# Crystals that contain indium: crystal with a given density

Target: a density of 4.151 g/cm³ within 0.200 g/cm³. Candidates: 11 crystals that contain indium. Calculations: SCAN, GPAW 26.7.0, one at a time. Candidates and their known mean atomic mass:

<table>
<tr><th>candidate</th><th>structure</th><th>mean atomic mass (u)</th></tr>
<tr><td>In2SbAs</td><td>P3m1</td><td>107</td></tr>
<tr><td>In2AsP</td><td>P3m1</td><td>84</td></tr>
<tr><td>In2SiF6</td><td>Fm-3m</td><td>41</td></tr>
<tr><td>InTe</td><td>rock salt</td><td>121</td></tr>
<tr><td>CaIn</td><td>CsCl type</td><td>77</td></tr>
<tr><td>GaInN2</td><td>P3m1</td><td>53</td></tr>
<tr><td>Ga3InAs4</td><td>P-43m</td><td>78</td></tr>
<tr><td>InAs</td><td>wurtzite</td><td>95</td></tr>
<tr><td>YIn3</td><td>Cu3Au type</td><td>108</td></tr>
<tr><td>InN</td><td>rock salt</td><td>64</td></tr>
<tr><td>In2Ag</td><td>C2/m</td><td>113</td></tr>
</table>

Trend for crystals that contain indium from earlier results: higher mean atomic mass, mostly higher density. The candidates are chosen accordingly.

For InN, the first candidate, the density is 8.529 g/cm³. Since the last result is too high, the next candidate has a lower mean atomic mass: In2SiF6, at 41 u, giving 4.071 g/cm³. The result matches the target 4.151 g/cm³, so this is the crystal looked for. The search stops after two runs.